**Finding a target band gap among crystals of space group I-4**

This search looked among 12 crystals of space group I-4 for one with a band gap of 2.48 eV, within 0.10 eV. Candidates were calculated one after another using PBEsol in VASP 6.6.1.

Values of the volume per atom were available from earlier calculations for all candidates. They are collected in the table below.

```
candidate	volume per atom (Å³)
In2CuAuTe4	31.07
ZnCdSnPbAs4	27.21
Zr2TiGeO8	10.52
AgSnBO4	13.20
Be2SiSnAs4	20.36
SrCaNbGaO6	11.82
ZrHfNbAlO8	10.43
BeSeO4	13.09
AlIn4SbP4	25.77
Cu2AgAsS4	19.08
YScV2O8	10.97
MgAl2GeN4	11.06
```

For crystals of space group I-4, earlier results indicated that the band gap is mostly smaller where the volume per atom is larger. This was used to pick candidates.

1. First, AgSnBO4 was calculated, giving 0.49 eV.
2. To raise the value, a smaller volume per atom was needed. ZrHfNbAlO8, with a volume per atom of 10.43 Å³, came next and gave 2.96 eV.
3. A linear estimate from the last two results placed the target near a volume per atom of 10.97 Å³. The closest remaining candidate was YScV2O8, at 10.97 Å³, which gave 2.43 eV.

This crystal satisfied the target within the tolerance, and no further candidates were checked.